Goal: a lattice parameter c of 8.94 Å (within 0.03 Å) for Sb4Te5Se (Cm), to be reached by adjusting the pressure. All runs used PBE+D3(BJ) in Quantum ESPRESSO 7.5. We could run the calculations at 0, 2, 4 and 8 GPa, and at no other settings.

A first calculation at 0 GPa gave 9.56 Å.

Result too high. Because pressure usually shortens the lattice parameters, the search moved to 2 GPa, which returned 9.28 Å.

The last two results, joined by a straight line, put the target near 4.4 GPa. The next run was at 4 GPa, the closest available, and gave 9.08 Å.

The change went toward the target but did not reach it. A run further on, at 8 GPa, gave 8.93 Å.

The result lay within the tolerance, so the search stopped there.